### Search for the uniaxial strain along z that gives CsSnI3 (cubic perovskite) a target volume per atom

At which uniaxial strain along z does CsSnI3 (cubic perovskite) have a volume per atom of 50.79 Å³? A deviation of up to 0.07 Å³ is accepted. The search uses PBE calculations run in the unnamed plane-wave code. Calculations can be performed at 0, +0.6, +1.2, +1.8, +2.4 and +3 % and at no other setting.

Run 1: 0 %. Result: 49.33 Å³. Status: the value is too low. Known relation: stretching a crystal usually gives it more volume. Next setting: +1.2 %. Result: 49.92 Å³. Drawing a straight line through the last two runs puts the target at about +2.97 %. The run is made at +3 %, as close as possible. It gives 50.81 Å³. With 50.81 Å³, the run at +3 % matches the target of 50.79 Å³. No further runs are needed.